Question: at which pressure does the volume per atom of Ti2NbVO8 (C2/m) reach 10.333 Å³, within 0.010 Å³? Calculations with LDA in SIESTA 5.4.2 are used to answer it. Only the following settings can be checked: 0, 1.5, 3 and 6 GPa.

At 6 GPa, the starting point, the result is 10.087 Å³. At this stage the value is too low. Given that pressure lowers the volume per atom, 1.5 GPa is the setting to try. It returns 10.274 Å³. A straight line through the last two runs reaches the target at about 0.1 GPa. The nearest available setting is 0 GPa, which gives 10.336 Å³. This lies within tolerance of the target of 10.333 Å³, and the search ends after three runs.